Which of 9 crystals that contain aluminium has a Fermi velocity of 11.3 ×10⁵ m/s, within 0.4 ×10⁵ m/s? To answer this, the Fermi velocity is calculated with PBE+D3(BJ) in GPAW for one candidate after another.

Previous calculations provide the mean nearest-neighbour distance for all candidates, summarised here.

| candidate | mean nearest-neighbour distance (Å) |
|---|---|
| AlPN2 (P-6m2) | 1.82 |
| Al2Cu (antifluorite) | 2.48 |
| AlSn (R-3m) | 3.08 |
| AlSn (CsCl type) | 3.04 |
| AlSn (C2/m) | 2.81 |
| Al2Sn (CdI2 type) | 2.88 |
| Al2Ga (CdI2 type) | 2.83 |
| Al2SbP (P-6m2) | 2.46 |
| AlAuNCl (R3m) | 2.09 |

Among crystals that contain aluminium, a larger mean nearest-neighbour distance has mostly gone together with a higher Fermi velocity in earlier results, and the search uses this to choose the next candidate.

1. A first calculation for Al2Ga gives a Fermi velocity of 14.4 ×10⁵ m/s.
2. That is too high. A candidate with a smaller mean nearest-neighbour distance is needed, so Al2Cu (2.48 Å) comes next and gives 11.5 ×10⁵ m/s.

With this result, the search for a crystal near 11.3 ×10⁵ m/s is complete.